Searching among crystals of space group P-43m that contain selenium for a target Young's modulus

The question is which of 9 crystals of space group P-43m that contain selenium reaches a Young's modulus of 62.9 GPa, to within 1.0 GPa. Each candidate is calculated in turn using r2SCAN in VASP 6.6.1. Earlier calculations provide the volume per atom of each candidate, as listed below.

| candidate | volume per atom (Å³) |
|---|---|
| Mg4Se3S | 25.23 |
| Mg4Te3Se | 31.68 |
| MnBe3Se4 | 19.20 |
| Cu3AsSe4 | 21.47 |
| Mg4TeSe3 | 27.93 |
| Mn3BeSe4 | 23.46 |
| Cu3PSe4 | 20.53 |
| Cd4SeS3 | 26.28 |
| Cd4Se3S | 28.01 |

For crystals of space group P-43m that contain selenium, earlier results show that a larger volume per atom mostly goes with a lower Young's modulus, and the choice of candidates followed this trend.

1. Mg4Se3S is calculated first, with a result of 50.1 GPa.
2. Because this is too low, we move to a smaller volume per atom and calculate Cu3AsSe4, whose volume per atom is 21.47 Å³. This gives 63.0 GPa.

The search stopped here, since this crystal gives the required value within the tolerance.